### Screening crystals of two elements by mean nearest-neighbour distance

Calculations with VASP, using LAK, are performed candidate by candidate in order to find which of 11 crystals of two elements has a mean nearest-neighbour distance of 2.22 Å, within 0.03 Å.

For each candidate, the mean atomic mass is available beforehand, as shown below.

| candidate | structure | mean atomic mass (u) |
|---|---|---|
| PbF2 | fluorite | 81.73 |
| NbMo | Cmm2 | 94.43 |
| Nb3Pb | Pm-3n | 121.48 |
| WMo3 | Fm-3m | 117.92 |
| SiO2 | P3_121 | 20.03 |
| SiGe | zinc blende | 50.36 |
| AlAs | NiAs type | 50.95 |
| HfPd3 | Cu3Au type | 124.44 |
| PtW | Pmma | 189.46 |
| MoC | WC type | 53.98 |
| MgB2 | P6/mmm | 15.31 |

Earlier results for crystals of two elements show that those with a higher mean atomic mass mostly have a larger mean nearest-neighbour distance, and this guides the choice of candidate. The calculation for NbMo, the first candidate, yields 2.76 Å. This is too high, so a crystal with a lower mean atomic mass is taken next: SiO2, whose mean atomic mass is 20.03 u. It gives 1.61 Å. A straight line through the last two results puts the target at a mean atomic mass of about 59.49 u. Of the remaining candidates, MoC comes nearest (53.98 u), and it gives 2.21 Å. The result agrees with the target of 2.22 Å to within the tolerance, so this crystal is the one required.